Target: a Debye temperature of 308.2 K, within 10.0 K, among 12 crystals of space group P4/mmm. Each candidate is calculated in turn with r2SCAN in VASP 6.6.1. Earlier calculations give the mean nearest-neighbour distance of each candidate, listed below.

| candidate | mean nearest-neighbour distance (Å) |
|---|---|
| HgCdTe2 | 3.04 |
| Al3Cu | 2.64 |
| CdPd | 2.83 |
| SrAgO2 | 2.25 |
| VGa | 2.63 |
| SrCuO2 | 2.12 |
| K4SeS | 3.25 |
| ZrAlC2 | 2.22 |
| SrAuO2 | 2.26 |
| KLaZr2O6 | 2.23 |
| WS2O | 2.12 |
| NiPt2Sn | 2.78 |

In crystals of space group P4/mmm, earlier results link a larger mean nearest-neighbour distance mostly to a lower Debye temperature. This trend guides which candidate comes next.

The first candidate is KLaZr2O6, with a Debye temperature of 560.0 K. The value is above the target. A candidate with a larger mean nearest-neighbour distance, CdPd at 2.83 Å, gives 257.6 K. A linear estimate from the last two results gives a mean nearest-neighbour distance of about 2.73 Å. The closest remaining candidate, NiPt2Sn at 2.78 Å, yields 302.8 K. This lies within tolerance, so this crystal is the one sought.